## Using biaxial strain in the (110) plane to steer WSi2 (I4/mmm) toward a chosen in-plane stress

The aim is to find the biaxial strain in the (110) plane at which WSi2 (I4/mmm) has an in-plane stress of 13.6 GPa, to within 2.0 GPa. The runs use PET-MAD-S 1.6 in UPET. Only the settings -3, -1.5, +1.5 and +3 % are available, so the search is limited to these values.

Run one is at -1.5 %. It gives -9.1 GPa. So far the result is too low. We know that more stretching needs more tensile stress, so the next run uses +3 %. It gives 14.1 GPa. The value lies within the tolerance of the target, so no further runs are needed. Interpolation between the runs puts the exact value of 13.6 GPa at roughly +2.90 %.